Screening crystals that contain arsenic by maximum atomic spin moment

Which of 12 crystals that contain arsenic has a maximum atomic spin moment of 2.0 μB, within 0.1 μB? The maximum atomic spin moment was calculated with PBEsol in CP2K 2026.2, one candidate at a time.

Previous calculations already provide the density of states near the Fermi level for all candidates. They are collected in the table.

| candidate | structure | DOS within 0.2 eV of the Fermi level (states/eV per atom) |
|---|---|---|
| VAlAsN | P3m1 | 0.498 |
| MnFeAs | P-62m | 0.563 |
| VCrAs2 | P-3m1 | 0.606 |
| CoAs | wurtzite | 0.898 |
| BaCo2As2 | I4/mmm | 0.840 |
| SrMn2As2 | P-3m1 | 0.768 |
| VMnAs2 | P-3m1 | 0.750 |
| SrCr2As2 | I4/mmm | 0.712 |
| VNiAs | half-Heusler | 0.897 |
| VFeAs2 | Pmn2_1 | 0.639 |
| BaMn2As2 | I4/mmm | 0.150 |
| VNiAs2 | Pmn2_1 | 0.590 |

Within crystals that contain arsenic, the density of states near the Fermi level and the maximum atomic spin moment have mostly moved in opposite directions in earlier results: a higher density of states near the Fermi level, a smaller maximum atomic spin moment. That helps decide where to look. The first candidate is SrCr2As2, whose maximum atomic spin moment comes out at 3.1 μB. The result lies above the target. We therefore moved to a higher density of states near the Fermi level and tried VNiAs (0.897 states/eV per atom), which gives 2.0 μB. The search is finished: this is the crystal that was sought, found after two runs.